We look for the number of layers that gives ZnCd3Se4 (I-42m) an electron affinity of 4.0 eV, within 0.1 eV, using PBE+D3(BJ) calculations in the unnamed code. Runs can only be set up at the following settings: 1, 2, 3 and 5 layers.

The search begins at 5 layers, which gives 4.8 eV. Since the starting setting was an extreme one and its result came out too high, the search can only move in one direction. Trying 2 layers gives 4.4 eV. The last step went the right way but not far enough, so the next run is at 1 layer. It gives 4.0 eV. That is close enough to 4.0 eV to lie within the tolerance, so the search stops after three runs.